# Tuning the volume per atom of BPO4 (I-4) by pressure

We determine the pressure for which the volume per atom of BPO4 (I-4) equals 10.459 Å³ within 0.030 Å³, and we do so by running PBE+D3(BJ) calculations in CP2K. For this question, the available settings are 0, 1.5, 3 and 4.5 GPa, and we cannot compute any values in between.

We start at 1.5 GPa and obtain 10.219 Å³.

So far the result is too low. We know that pressure lowers the volume per atom. This points to 0 GPa, which yields 10.472 Å³. The result falls within the tolerance, so no further run is needed.